Using EDIP in LAMMPS, runs on Si (diamond) are made at several values of biaxial strain in the (111) plane until the volume per atom comes to 19.4 Å³, within 0.1 Å³. It should be recorded that runs were possible at -2, -1, 0, +1 and +2 % and at no other settings.

At 0 %, the result was 20.0 Å³. It is known that stretching a crystal usually gives it more volume. As the present value is too high, the search moved to −1 %, which gave 19.7 Å³. According to a linear estimate based on the last two runs, the target lies at about −2.0 %. The nearest possible setting is −2 %, and it gave 19.4 Å³. This result falls within the accepted tolerance around the target of 19.4 Å³. No further setting was tested.

All runs mentioned so far are summarised below, in the order they were made.

| strain (%) | volume per atom (Å³) |
|---|---|
| 0 | 20.0 |
| −1 | 19.7 |
| −2 | 19.4 |